Target: a minimum direct gap of 1.457 eV for Mo2Se3S (single layer), within 0.010 eV. Setting varied: biaxial strain in its plane. Each run is calculated with PBE in GPAW. These calculations start from structures relaxed with another method, r2SCAN. The workflow accepts -1.5, -0.75, 0, +0.75 and +1.5 % as settings and no others.

The search starts at -1.5 %, where the result is 1.587 eV. With the first run at an end of the range and its value too high, only one direction is left to explore. The workflow continues with 0 %: 1.455 eV. The target of 1.457 eV is met within the tolerance after two runs.